We look among 10 crystals that contain titanium for one whose maximum zone-centre phonon frequency without LO shift equals 155 cm⁻¹ to within 30 cm⁻¹. Each candidate in turn receives a SevenNet-0 calculation in SevenNet. The table below gives the known mean atomic mass of each candidate.

| candidate | mean atomic mass (u) |
|---|---|
| TiNb7 (P2/m) | 87.3 |
| TiSnPbC (P3m1) | 96.4 |
| TiNi2MoSi2 (Pmc2_1) | 52.9 |
| ZrTiSiGe (Pmm2) | 60.0 |
| KLaTi2O6 (Pmm2) | 37.0 |
| ZrTiCN (P4/mmm) | 41.3 |
| ZrTiGe2O6 (Fm-3m) | 38.0 |
| TiCo3Rh3W (P-4m2) | 89.7 |
| TiVO4 (I-4m2) | 27.1 |
| TiSi2O6 (C222) | 22.2 |

The choice of the next candidate follows a trend seen in earlier results for crystals that contain titanium: a higher mean atomic mass mostly comes with a lower maximum zone-centre phonon frequency without LO shift. A first calculation, for KLaTi2O6, returns 686 cm⁻¹. Too high a value calls for a higher mean atomic mass. With 87.3 u, TiNb7 fits, and its calculation yields 154 cm⁻¹. The crystal therefore satisfies the condition, and the search stops here.